### HgSe (P3_221): minimum direct gap as controlled by biaxial strain in the (11-20) plane

The aim is to find the biaxial strain in the (11-20) plane at which HgSe (P3_221) has a minimum direct gap of 1.275 eV (tolerance 0.007 eV). Calculations were run with HSE06+D3(BJ) in the unnamed plane-wave code. The available settings are limited to -1.5, 0, +1.5 and +3 %.

Starting at +1.5 %, the value obtained is 1.362 eV. Being too high, the first result leaves the direction open. A second run at +3 % returns 1.427 eV. The last two runs, joined by a straight line, point to about -0.5 %. Taking the nearest available setting, 0 %, gives 1.335 eV. From a linear estimate the target should lie at roughly -2.0 %. The run is made at -1.5 %, the closest available setting, and returns 1.280 eV. The result falls within the tolerance, which completes the search.